A set minimum direct gap sought among crystals of space group R-3c

Aim of this series: pick out, from 8 crystals of space group R-3c, a crystal with a minimum direct gap of 6.233 eV within 0.200 eV, calculating one candidate at a time with r2SCAN in VASP. Before these runs, the structures had been relaxed using PBE. Known beforehand, the mean atomic mass of each candidate is listed below.

```
candidate  mean atomic mass (u)
InBO3                      34.7
GaInO3                     46.5
GaBO3                      25.7
Y2O3                       45.2
AlBO3                      17.2
YFeO3                      38.5
LuScO3                     53.6
MgCO3                      16.9
```

The next candidate was chosen using earlier results for crystals of space group R-3c, in which a higher mean atomic mass mostly came with a smaller minimum direct gap.

Started with Y2O3, which gave 5.174 eV. Too low, so a crystal with a lower mean atomic mass was taken next: YFeO3 (mean atomic mass 38.5 u). It gave 1.665 eV. Against the rule of thumb, the value for YFeO3 moved further from the target. So the mean atomic mass was not the only factor, and the search continued. Since the value was too low, the next candidate needed a lower mean atomic mass. MgCO3, at 16.9 u, was run and gave 6.286 eV. The value fell within the tolerance, so the search ended with this crystal.